We look for the crystal among 13 crystals that contain nickel whose density is 7.576 g/cm³, within 0.300 g/cm³, and calculate the density of one candidate at a time with MACE-MPA-0 in MACE. We already know the mean atomic mass of every candidate and list it below.

| candidate | structure | mean atomic mass (u) |
|---|---|---|
| MnFe2Ni6Pt3 | Pmm2 | 92.00 |
| Ni2PdSn | F-43m | 85.63 |
| NiPdIr2Si4 | Pm | 82.74 |
| NiIrRu2 | I4/mmm | 113.26 |
| Ni2Pt2SiGe3 | Pm | 94.19 |
| NiRu3SiGe | Pmn2_1 | 77.10 |
| LaZnNi4 | P-6m2 | 73.18 |
| CoNi2Cu3 | Pmmm | 61.16 |
| NiP | Pbca | 44.83 |
| Ni2O3 | R-3c | 33.08 |
| CrNiAs | P-62m | 61.87 |
| InFeNiO4 | R3m | 41.91 |
| CoNiRuSi6 | P3m1 | 43.02 |

Among crystals that contain nickel, a higher mean atomic mass mostly goes with a higher density, as earlier results show. The search uses this to pick candidates.

The search starts with InFeNiO4, whose density comes out at 5.647 g/cm³.

Since the value is too low, the search moves to CrNiAs, whose mean atomic mass is higher at 61.87 u. Its result is 7.634 g/cm³.

The search therefore ends with this crystal, after two runs.